## Si4GeSnN8 (Pm): setting the band gap by adjusting the biaxial strain in the (001) plane

The aim was a band gap of 4.004 eV for Si4GeSnN8 (Pm), within 0.008 eV, by adjusting the biaxial strain in the (001) plane. All runs were HSE06@PBE calculations in GPAW. I should mention that the crystal structures were relaxed beforehand with PBE, not with the method used here. The calculations can only be run at -0.5, 0, +0.5 and +1 %.

A first calculation at 0 % came out at 4.027 eV.
Since the result is above the target and one run says nothing about the direction, I ran a second calculation at -0.5 %, which came to 4.056 eV.
Going by a straight line through the two most recent runs, the target should lie near +0.40 %. I used the nearest available setting, +0.5 %, which gave 3.988 eV.
So the search ends without a match. The target, 4.004 eV, falls between the results for the neighbouring settings 0 % and +0.5 %, and neither is within the tolerance. The closest result is 3.988 eV, for +0.5 %. On a straight line between the two, the target would be met at about +0.29 %.